This entry seeks, among 11 crystals that contain phosphorus, one with a band gap of 5.14 eV, within 0.08 eV. The band gap is calculated for one candidate at a time with PBE+D3(BJ) in VASP 6.6.1. Structural relaxation preceded these calculations and was done with PBE.

The mean atomic mass of each candidate is already known:

| candidate | structure | mean atomic mass (u) |
|---|---|---|
| Al4AsPSe3 | P-6m2 | 50.08 |
| SbPO5 | Cc | 33.25 |
| Mg2Ge2AsP3 | C2 | 45.21 |
| In5AsP4 | Imm2 | 77.29 |
| Al4InAs2P3 | Cm | 46.55 |
| RbPH2O4 | P2_1/c | 22.81 |
| Zn3P2 | Ia-3 | 51.62 |
| Al6Sb3AsP2 | Cm | 55.34 |
| Li3PSe2S2 | Fmm2 | 34.23 |
| MgGeP2 | I-42d | 39.72 |
| Na3P | P6_3/mmc | 24.99 |

For crystals that contain phosphorus, earlier results show that the band gap is mostly smaller where the mean atomic mass is higher. This rule guides which candidate comes next. A first calculation, for Zn3P2, yields 0.27 eV. The value is below the target. A candidate with a lower mean atomic mass, Na3P at 24.99 u, gives 0.41 eV. Since the result falls short of the target, RbPH2O4 follows, its mean atomic mass being lower at 22.81 u. The result is 5.16 eV. That value meets the target of 5.14 eV, so this crystal is the one looked for.